Using LDA in FLEUR, we calculate the effective hole mass of 10 crystals that contain scandium one at a time until one comes to 0.304 mₑ, within 0.040 mₑ. The crystal structures had been relaxed beforehand with a different method, r2SCAN. We already have the band gap for each candidate from previous calculations:

```
candidate          structure  band gap (eV)
Sc2TeS2                 Immm          0.711
Sc2InN3                P-3m1          0.698
Sc3Al2InN6               P-1          1.332
Sc2AlIn3N6              C2/m          1.922
ScN                 P6_3/mmc          0.328
LaLuSc2O6              P-3m1          3.000
ScAlO3      cubic perovskite          1.416
Sc2AlN3                 C2/m          0.359
LaSc2AlO6              P-3m1          2.971
ScInN2                 P-4m2          1.202
```

We choose with a rule drawn from earlier results for crystals that contain scandium: a larger band gap mostly means a larger effective hole mass.

Our first choice is LaSc2AlO6. Its effective hole mass is 1.260 mₑ.

To bring the value down, we pick ScInN2, whose band gap of 1.202 eV is smaller. This yields 1.111 mₑ.

The value exceeds the target, so we turn to a crystal with a smaller band gap. For ScN, at 0.328 eV, the result is 0.335 mₑ.

So this crystal is the answer, matching 0.304 mₑ closely enough.